Which biaxial strain in the (0001) plane gives Nb2SiN3 (P-3m1) a density of 7.47 g/cm³, within 0.02 g/cm³? To find out, we ran PBE calculations in Quantum ESPRESSO at several settings. The calculations are restricted to the following settings: -3.6, -2.4, -1.2 and 0 %.

A first calculation at 0 % gives a value of 7.20 g/cm³. With the value too low, the choice of the next setting follows from the fact that stretching a crystal usually lowers its density. Accordingly, −2.4 % is tried next, and it yields 7.47 g/cm³. The result is close enough to the target of 7.47 g/cm³, and the search stops after two runs.